The question is which of 13 crystals that contain antimony has a minimum direct gap of 1.187 eV within 0.100 eV. To answer it, we calculate the minimum direct gap with HSE06@PBE in GPAW 26.7.0, taking the candidates one by one. The starting point for these calculations was a set of structures already relaxed with PBE.

To steer the search we use the mean atomic mass, which is already known for every candidate, as shown in the table below.

```
candidate	structure	mean atomic mass (u)
Al2Ga2SbAs3	Cm	67.5
NaSb	P2_1/c	72.4
Al2SbAs2P	Cm	59.4
Ta3SbO10	Pm	58.9
Zn3WPb3Sb2O14	P321	63.9
Al2GaSb2As	Pm	73.7
B6Sb	R-3m	26.7
TaSbO5	C2/m	54.7
SrSb2O6	P-31m	47.5
NaLiNbSbS6	R3	43.7
Bi2Sb2Te3Se3	Cm	128.1
CaSb2O6	P-31m	42.2
B3SbP2	Imm2	36.0
```

Earlier results for crystals that contain antimony show that those with a higher mean atomic mass mostly have a smaller minimum direct gap, and this guides our choice among the candidates.

Our first choice is CaSb2O6, for which we obtain 4.680 eV.

Since the result is too high, Bi2Sb2Te3Se3 comes next. Its mean atomic mass of 128.1 u is higher. The calculation gives 1.095 eV.

The result lies close enough to the target of 1.187 eV, and this crystal is therefore the one sought.